Goal: find, among 11 crystals that contain magnesium, a crystal whose Young's modulus is 65.1 GPa within 3.0 GPa. Calculations use PBE in VASP 6.6.1, one candidate at a time.

The table below collects the formation energy of each candidate, known from previous calculations.

| candidate | structure | formation energy (eV/atom) |
|---|---|---|
| MgTiGeSnO6 | R3 | −2.102 |
| MgZn4S5 | R3m | −0.919 |
| MgHgS2 | P3m1 | −0.759 |
| Mg3SnPb2Se6 | C2/m | −0.839 |
| Li2MgAg | P4/mmm | −0.171 |
| MgCoO2 | P3m1 | −1.648 |
| LiMgPd2 | Heusler | −0.613 |
| Mg3Te2S | I-4m2 | −1.017 |
| MgHg2Te2Se | P3m1 | −0.427 |
| LiMg2Ag | Heusler | −0.218 |
| MgHgO2 | P3m1 | −1.362 |

Earlier results for crystals that contain magnesium show that those with a higher formation energy mostly have a lower Young's modulus. This guides the choice among the candidates.

First candidate: MgHgS2, with a Young's modulus of 46.0 GPa.

Since this falls short, a candidate with a lower formation energy is chosen: Mg3Te2S (−1.017 eV/atom), which returns 37.6 GPa.

So the rule of thumb fails for Mg3Te2S, whose result moved away from the target. Other factors besides formation energy are at work, and the search continues. With the value too low, MgCoO2 comes next for its lower formation energy of −1.648 eV/atom, and it gives 104.9 GPa.

A linear estimate from the last two results places the target near a formation energy of −1.275 eV/atom. The closest remaining candidate is MgHgO2 (−1.362 eV/atom), which gives 63.0 GPa.

This is the crystal we were looking for, so the search stops here.